The task was to find, by calculation with PET-MAD-S 1.6+D3(BJ) in UPET, the biaxial strain in the (10-10) plane at which SiC (P6_3mc) has a density of 3.28 g/cm³ within 0.01 g/cm³. I should say that runs are possible at -1.5, -1, -0.5 and 0 % and at nothing in between.

I started at 0 %, which gave 3.25 g/cm³. The value so far is too low. Since stretching a crystal usually lowers its density, the next setting belongs on the side that corrects this, so I tried -0.5 %, which gives 3.28 g/cm³. That meets the target within the tolerance, so there was no need to go further. In all, the search used two runs.